### AlGa3P4 (Amm2): finding the pressure that gives a chosen volume per atom

The task is to find the pressure that gives AlGa3P4 (Amm2) a volume per atom of 19.52 Å³, to within 0.06 Å³. The volume per atom is calculated with LDA in GPAW. Calculations can be run only at the settings 0, 1.5, 3, 4.5 and 6 GPa.

A first calculation at 6 GPa gives 18.96 Å³.

The current value is too low. Since pressure lowers the volume per atom, the setting should move accordingly. The next run uses 3 GPa. Its value is 19.48 Å³. The tolerance is satisfied. The search therefore ends.